Using r2SCAN in VASP, I searched for the pressure at which the calculated lattice parameter c of HfMoN2 (P-6m2) equals 10.140 Å to within 0.004 Å. Calculations can be carried out only at the following settings: 0, 4, 8 and 12 GPa.

The first run, at 4 GPa, gave 10.192 Å. The value obtained so far was too high. Since pressure usually shortens the lattice parameters, I chose 8 GPa as the next setting, which gave 10.165 Å. The last two runs, joined by a straight line, point to about 11.7 GPa. At 12 GPa, the closest available setting, I obtained 10.139 Å. The result agrees with the target within the tolerance, and the search was complete after three runs.